The target is a volume per atom of 12.12 Å³ for Sr2TiSnO6 (Pmm2), within 0.03 Å³. I varied the pressure and calculated each setting with PBEsol in the unnamed plane-wave code. The runs are limited to 0, 2.5, 5 and 7.5 GPa.

I started at 0 GPa. That gives 12.64 Å³. Right now the value is too high. Since pressure lowers the volume per atom, I moved to 5 GPa. The value there is 12.27 Å³.

From the last two runs, a linear estimate gives about 7.0 GPa. The closest available choice is 7.5 GPa. The result there is 12.11 Å³. At 7.5 GPa I get 12.11 Å³, which is within tolerance. That ends the search after three runs.